The target is a density of 10.183 g/cm³ for Ni2Pt2Si3Ge (Pm), with a tolerance of 0.010 g/cm³. We vary the biaxial strain in the (001) plane and calculate each setting with PBEsol in VASP 6.6.1. We can run the calculation at -1.6, -0.8, 0, +0.8 and +1.6 %, and at no other setting.

Our starting point is +1.6 %, which gives 9.887 g/cm³. The result so far is too low, and stretching a crystal usually lowers its density. On that basis the search continues with +0.8 %, which returns 9.963 g/cm³.

Following a straight line through the last two runs leads to roughly -1.52 %. The closest available setting, -1.6 %, yields 10.183 g/cm³. This meets the target of 10.183 g/cm³ within the tolerance, so no further runs are needed.